Which of 12 crystals of space group P4/nmm reaches a maximum zone-centre phonon frequency without LO shift of 444 cm⁻¹, within 20 cm⁻¹? PBEsol calculations in the unnamed plane-wave code test one candidate at a time. Each candidate's bulk modulus, taken from earlier calculations:

| candidate | bulk modulus (GPa) |
|---|---|
| ThSeO | 130.95 |
| LaCrSbO | 78.05 |
| YMnC | 110.05 |
| ThSbTe | 78.28 |
| NaSiSn | 32.44 |
| ThSbSe | 87.69 |
| TaAlN | 155.95 |
| ThSbS | 93.76 |
| RuSiGe | 165.10 |
| BaZnPdSb2 | 67.07 |
| ThNi2P2 | 178.30 |
| V2Pd | 200.79 |

Among crystals of space group P4/nmm, those whose bulk modulus is higher have mostly shown a higher maximum zone-centre phonon frequency without LO shift in earlier results. The search uses this as a guide. LaCrSbO comes first. Its maximum zone-centre phonon frequency without LO shift is 388 cm⁻¹. Since the result falls short of the target, the next candidate is chosen with a higher bulk modulus. This is ThSbS, with a bulk modulus of 93.76 GPa, and its calculation yields 250 cm⁻¹. Moving away from the target, ThSbS shows that bulk modulus is not the only factor. The search goes on. To go up, the next choice is TaAlN, whose bulk modulus of 155.95 GPa is higher. It gives 635 cm⁻¹. Linear estimate: a bulk modulus of about 125.10 GPa. Nearest remaining candidate ThSeO (130.95 GPa), result 441 cm⁻¹. This is the crystal that was wanted, and the search ends.